Let us find, among 14 crystals that contain selenium, one whose maximum zone-centre phonon frequency without LO shift is 3123.38 cm⁻¹ within 6.00 cm⁻¹. We calculate the candidates one by one with rVV10 in the unnamed code. Here is the volume per atom of each candidate, taken from earlier calculations.

```json
[
  {"candidate": "CoCuSe2", "structure": "P-4m2", "volume per atom (Å³)": 19.652},
  {"candidate": "ZnPbSe2", "structure": "P3m1", "volume per atom (Å³)": 30.683},
  {"candidate": "Ti2TeSe2S", "structure": "P3m1", "volume per atom (Å³)": 23.596},
  {"candidate": "Ga2TeSe2", "structure": "R3m", "volume per atom (Å³)": 24.787},
  {"candidate": "GeBi2Te2Se2", "structure": "R3m", "volume per atom (Å³)": 31.253},
  {"candidate": "ZnGeSe2", "structure": "P4mm", "volume per atom (Å³)": 24.961},
  {"candidate": "GeSb2Te3Se", "structure": "R3m", "volume per atom (Å³)": 31.298},
  {"candidate": "InSe", "structure": "R3m", "volume per atom (Å³)": 30.648},
  {"candidate": "ZnPbSe2", "structure": "P6_3mc", "volume per atom (Å³)": 28.300},
  {"candidate": "ZrHf2Se4S2", "structure": "Cm", "volume per atom (Å³)": 24.926},
  {"candidate": "As2Se3", "structure": "Pnma", "volume per atom (Å³)": 25.754},
  {"candidate": "ReSeS", "structure": "P-6m2", "volume per atom (Å³)": 19.769},
  {"candidate": "H2SeC4N", "structure": "P2_1/c", "volume per atom (Å³)": 12.266},
  {"candidate": "Zr2SeS3", "structure": "P3m1", "volume per atom (Å³)": 23.799}
]
```

To choose the next candidate, we use a trend from earlier results for crystals that contain selenium: where the volume per atom is larger, the maximum zone-centre phonon frequency without LO shift is mostly lower.

Our first calculation is for Ga2TeSe2, and it gives a maximum zone-centre phonon frequency without LO shift of 210.52 cm⁻¹.

Since the result is too low, H2SeC4N comes next. Its volume per atom of 12.266 Å³ is smaller. The calculation gives 3125.83 cm⁻¹.

That matches the target of 3123.38 cm⁻¹, so the search ends with this crystal.